### Finding the strain along [110] under uniaxial stress that gives V5SiB2 (I4/mcm) a chosen mean nearest-neighbour distance

Our goal: tune the strain along [110] under uniaxial stress until the mean nearest-neighbour distance of V5SiB2 (I4/mcm) comes to 2.1615 Å, to within 0.0010 Å. Each run is an r2SCAN calculation done in the unnamed code. Keep in mind that runs are possible only at -2, -1, 0, +1 and +2 %, and at no other setting.

A first run at 0 % gives 2.1756 Å.

Here the physics tells us where to go: stretching a crystal usually moves its atoms apart. Our value is too high, so we step to -1 % and get 2.1687 Å.

Putting a straight line through the last two results puts the target at roughly -2.0 %. The closest setting is -2 %, and there we get 2.1620 Å.

This is close enough to 2.1615 Å, and we can stop after three runs.